Which of the crystals of space group P2/m has the wanted band gap?

Among 9 crystals of space group P2/m, we look for one with a band gap of 5.1 eV, within 0.2 eV. The band gap is calculated with r2SCAN+D3(BJ) using GPAW, for one candidate after another. These calculations start from structures that had been relaxed with PBE+D3(BJ), not with the method used for the values themselves. The table below gives the known mean atomic mass of each candidate.

| candidate | mean atomic mass (u) |
|---|---|
| GaCuCl4 | 45.84 |
| LiInBi4Sb4Te14 | 134.63 |
| GaCuBr4 | 75.48 |
| CaMgCd2Cl8 | 47.73 |
| GeSn3Se8 | 88.38 |
| GeSnS4 | 53.26 |
| MgZnCl4 | 38.58 |
| GaCuI4 | 106.81 |
| LiInBi8Te14 | 149.17 |

Among crystals of space group P2/m, earlier results show a general pattern: where the mean atomic mass is higher, the band gap is mostly smaller. This helps guide the search.

Our first choice is LiInBi4Sb4Te14, and its band gap turns out to be 0.0 eV.

Below the target: a lower mean atomic mass is needed, and MgZnCl4, at 38.58 u, gives 5.0 eV.

With this result the search ends: this crystal is the one that was looked for.